### Searching crystals of space group C222 for a target shear modulus

The goal is a shear modulus of 69 GPa, within 1 GPa, among 9 crystals of space group C222. We calculate candidates one by one with PET-MAD-S 1.6+D3(BJ) in UPET 0.3.1. Previous calculations supply the formation energy for all candidates. We list them here.

| candidate | formation energy (eV/atom) |
|---|---|
| MgCdHgTe3 | −0.5989 |
| Cd10TeSe8S | −0.7268 |
| ZnCdHg8S10 | −0.4019 |
| Hg6Te4SeS | −0.1968 |
| Cd6Te4SeS | −0.6082 |
| Mg6Te4SeS | −1.2135 |
| Ti3Pt3SiGe2 | −0.9900 |
| Al5InP6 | −0.6498 |
| Al6SbAs4P | −0.5293 |

Among crystals of space group C222, a higher formation energy mostly goes with a lower shear modulus, according to earlier results. This guides which candidate we try.

We begin with Al5InP6 and obtain a shear modulus of 44 GPa. The value falls short, and Ti3Pt3SiGe2 (formation energy −0.9900 eV/atom, which is lower) comes next, giving 69 GPa. The search therefore ends with this crystal as the one we are looking for.